## GaInN2 (R3m): the thickness of a film with (11-20) faces required for a given mean nearest-neighbour distance

Calculations with PET-MAD-S 1.6 in UPET 0.3.1 were used to find the thickness of a film with (11-20) faces at which GaInN2 (R3m) has a mean nearest-neighbour distance of 1.938 Å, within 0.001 Å. Runs can only be carried out at the following settings: 5, 6.7, 8.4 and 10.1 Å.

A value of 1.928 Å was obtained from the first run, at 5 Å. Since the first run already used an extreme setting and its value came out too low, the search could only continue in one direction. The next run was made at 8.4 Å, which gave 1.953 Å. Between 5 Å and 8.4 Å the target is passed, so the next run was placed at 6.7 Å, which gave 1.938 Å. The target of 1.938 Å is met within the tolerance, so no further runs were needed.